### Tuning the volume per atom of Ti3Ag (Cu3Au type): a search over biaxial strain in the (001) plane

The aim is to find the biaxial strain in the (001) plane at which the volume per atom of Ti3Ag (Cu3Au type) reaches 17.31 Å³, to within 0.02 Å³. This is determined from calculations with PBE in Quantum ESPRESSO. Runs can be carried out at -2, -1, 0, +1 and +2 %, and nowhere in between.

At 0 %, the first calculation gives 17.20 Å³.

At this stage the result is too low. It is known that stretching a crystal usually gives it more volume, so the search moved to +1 %, which gave 17.30 Å³.

This meets the target within the tolerance, so the search is complete after two runs.